Using PBE in VASP, I calculated the maximum zone-centre phonon frequency without LO shift for one candidate at a time, to find which of 16 crystals of four elements reaches 435.2 cm⁻¹ within 30.0 cm⁻¹. For each candidate, the mean nearest-neighbour distance has been calculated previously and is given in the following table.

```
candidate    structure  mean nearest-neighbour distance (Å)
Mg4SiSnO8         C2/m                                 1.91
BaSrMg4P4        P-3m1                                 2.75
K2Mg2SbP          P3m1                                 2.93
Al3GaPN3          P3m1                                 1.98
AlGaCu2S4          I-4                                 2.30
Sc2SiGeO7           Cm                                 1.76
Zn2HgTe2Se       I-4m2                                 2.64
Zn2Cd2TeSe3       Fmm2                                 2.57
Cs2TaNbO6         Pmm2                                 2.13
TiSiN2O           P2_1                                 1.72
Zn2CdHg2S5        Imm2                                 2.44
ZnGa4CdO8         C2/m                                 1.96
In5Sb2As2P         R3m                                 2.69
Mg2ZnCdSe4        P4mm                                 2.72
ZnPb2Te2S         P3m1                                 2.80
AlGaSbP            R3m                                 2.47
```

For crystals of four elements, earlier results indicate that the maximum zone-centre phonon frequency without LO shift is mostly lower where the mean nearest-neighbour distance is larger. The choice of candidates followed this.

The first candidate was Mg4SiSnO8, for which the maximum zone-centre phonon frequency without LO shift came out as 676.5 cm⁻¹. To bring the value down, the next crystal needed a larger mean nearest-neighbour distance. I took AlGaCu2S4, with 2.30 Å, and the result was 415.8 cm⁻¹. The search can stop here, as this crystal matches the target value, 435.2 cm⁻¹.